We seek, among 13 crystals that contain indium, a crystal with an estimated Vickers hardness of 6.2 GPa to within 0.2 GPa. Each candidate is calculated in turn with LDA, using GPAW 26.7.0. For each of the candidates, the mean nearest-neighbour distance has been determined in previous calculations. The values are as follows.

```
candidate	structure	mean nearest-neighbour distance (Å)
AlInAs2	R3m	2.48
GaIn2SbAs2	I-4m2	2.57
GaInP2	P3m1	2.40
InSb	zinc blende	2.78
InBP2	P-4m2	2.15
InN	zinc blende	2.13
GaInP2	P-4m2	2.41
GaIn3Sb4	P-43m	2.70
GaInAs2	P-4m2	2.49
In2AsP	P-4m2	2.55
GaInSb2	P-4m2	2.67
InP	zinc blende	2.52
Ga3InSb4	P-43m	2.65
```

Earlier results for crystals that contain indium show that those with a larger mean nearest-neighbour distance mostly have a lower estimated Vickers hardness. This guides the choice among the candidates. For the first candidate, GaIn3Sb4, the estimated Vickers hardness is found to be 3.7 GPa. To raise the result, a crystal with a smaller mean nearest-neighbour distance is chosen, namely GaInP2 (P-4m2) at 2.41 Å, and it yields 6.3 GPa. This is the crystal that was sought, and the search ends here.